Which of 10 crystals of two elements has a phonon-limited resistivity at 300 K of 2.32 μΩ cm, within 0.40 μΩ cm? To answer this, we run PBEsol calculations in the unnamed plane-wave code, one candidate at a time.

The following table shows the Fermi velocity of the candidates, which earlier calculations provide.

\begin{tabular}{lrr}
\hline
candidate & structure & mean Fermi velocity (×10⁵ m/s) \\
\hline
RhRu & P4/nmm & 5.54 \\
Cu3Au & Cu3Au type & 8.47 \\
CaSn & Cmcm & 4.21 \\
HfC & rock salt & 5.98 \\
CuPt3 & Cmmm & 5.04 \\
PtRu3 & Pmmm & 4.80 \\
Cu3Au & Pmm2 & 8.47 \\
CuAg2 & I4/mmm & 10.58 \\
MgAg3 & Cu3Au type & 12.61 \\
CuIr & P-3m1 & 4.09 \\
\hline
\end{tabular}

The choice follows a trend from earlier results. In crystals of two elements, the phonon-limited resistivity at 300 K is mostly lower when the Fermi velocity is higher.

The search opens with Cu3Au (Pmm2), which gives 3.48 μΩ cm. To bring the result down, we look for a crystal with a higher Fermi velocity. CuAg2, at 10.58 ×10⁵ m/s, gives 2.31 μΩ cm. CuAg2 meets the target with 2.31 μΩ cm, after two runs.